For TiNi4W (C2/m), we search for the thickness of a film with (100) faces that gives a density of states near the Fermi level of 1.08 states/eV per atom within 0.03 states/eV per atom, calculating each setting with PBEsol in VASP. Keep in mind that calculations are available only at 3.9, 7.7, 11.6 and 15.4 Å, so the answer has to be one of these settings.

At 11.6 Å, the first calculation yields 0.91 states/eV per atom.

The value is below the target. With only one point we cannot yet tell the direction, so we try 3.9 Å, which gives 1.41 states/eV per atom.

We now know the target lies between 3.9 Å and 11.6 Å. Trying 7.7 Å in that interval, we find 1.08 states/eV per atom.

That is within the tolerance, which ends the search after three runs.

For reference, here are all the runs in the order they were carried out.

| thickness (Å) | DOS within 0.2 eV of the Fermi level (states/eV per atom) |
|---|---|
| 11.6 | 0.91 |
| 3.9 | 1.41 |
| 7.7 | 1.08 |